The question was which of 8 crystals of the Cu3Au type that contain silver comes to a bulk modulus of 26 GPa, within 4 GPa. I calculated the bulk modulus one candidate at a time with PBEsol in VASP 6.6.1. The table below lists the formation energy of each candidate, taken from earlier calculations.

```
candidate  formation energy (eV/atom)
Ti3Ag                          0.0685
Co3Ag                          0.3609
AgMo3                          0.3828
Ag3Pb                          0.0890
AgAu3                         -0.0512
Al3Ag                          0.0197
CoAg3                          0.3806
Li3Ag                         -0.1163
```

Since earlier results for crystals of the Cu3Au type that contain silver show that a higher formation energy mostly comes with a higher bulk modulus, I let this guide the choice.

My first choice was Al3Ag, and its bulk modulus turned out to be 91 GPa.

That is too high, so next I took a crystal with a lower formation energy: Li3Ag, whose formation energy is -0.1163 eV/atom. It gave 28 GPa.

That matches 26 GPa, so this crystal is the one the search was after.